**Determination of the share of Al replaced by Ga at which AlN (rock salt) attains a specified density**

Calculations with MS2, carried out in GPAW, were used to determine the share of Al replaced by Ga at which the density of AlN (rock salt) equals 4.2 g/cm³ within 0.2 g/cm³. Results exist for the settings 0, 25, 50, 75 and 100 % only. Intermediate settings were not computed.

Starting at 50 %, the value obtained is 5.8 g/cm³. This is above the target. Since one run does not show which direction to take, a second run is made at 25 %, giving 5.0 g/cm³.

The direction was correct, but the target was not yet reached. At 0 %, the result is 4.1 g/cm³. With this result the target of 4.2 g/cm³ is met within the tolerance, and the search ends.